For YGa5Co (P4/mmm), the question is which biaxial strain in the (001) plane yields a mean nearest-neighbour distance of 2.636 Å, within 0.001 Å. The answer is sought through MACE-MPA-0 calculations performed with MACE. The admissible settings are limited to 0, +0.75, +1.5 and +2.25 %.

The search begins at +1.5 %, which gives 2.644 Å.

At this stage the result is too high. It is known that stretching a crystal usually moves its atoms apart. The search therefore moves to +0.75 %, where the value is 2.636 Å. The target is thereby reached within the tolerance, which ends the search after a total of two runs.